Out of 12 crystals of three elements, I looked for one with a minimum direct gap of 3.600 eV, within 0.200 eV. Each candidate was calculated in turn using HSE06 in VASP 6.6.1. The geometries come from an earlier relaxation with PBEsol.

The mean atomic mass of each candidate is already known and is listed in the table below.

```
candidate	structure	mean atomic mass (u)
AlBiS3	R3c	66.4
NbCoO4	C2/m	36.0
ScB3N4	P-43m	16.7
KTaO3	R-3	53.6
HfTiO4	Pmmm	48.4
ZnHF	half-Heusler	28.5
Al3Sb2As	P3m1	66.6
AlGa4As5	I-4	68.0
LiGaO2	I4_1/amd	27.2
Ta2Pb3O8	C2	85.5
SnPb3Te4	Pm-3m	156.3
LiCdAs	half-Heusler	64.8
```

For crystals of three elements, earlier results suggest that a higher mean atomic mass usually goes with a smaller minimum direct gap. This trend helped to decide which candidate to try next. For the first candidate, AlBiS3, the minimum direct gap is 2.561 eV. As this is too low, a crystal with a lower mean atomic mass was needed, and HfTiO4, at 48.4 u, gives 3.396 eV. A linear estimate based on the last two results suggests a mean atomic mass of about 44.0 u. Of the remaining crystals, NbCoO4 (36.0 u) lies nearest to this, and its result is 3.325 eV. Contrary to the rule of thumb, NbCoO4 is further from the target, so other factors besides the mean atomic mass must play a part. The search continues. Since the result is too low, I moved to ZnHF, whose mean atomic mass is lower at 28.5 u, and this gives 3.504 eV. As this falls within the tolerance, this crystal is the one sought, and no further crystals were examined.